### Finding the share of Ga replaced by In that gives GaSb (zinc blende) a chosen bulk modulus

Which share of Ga replaced by In gives GaSb (zinc blende) a bulk modulus of 44.8 GPa? The tolerance is 0.4 GPa. Runs with PBEsol in VASP settle this. Only the settings 0, 25, 50, 75 and 100 % are available for runs.

Starting at 50 % gives a value of 46.7 GPa.
This is too high. One run does not show which way to go. A second run at 75 % gives 44.8 GPa.
This value counts as a match for the target of 44.8 GPa. The search ends here.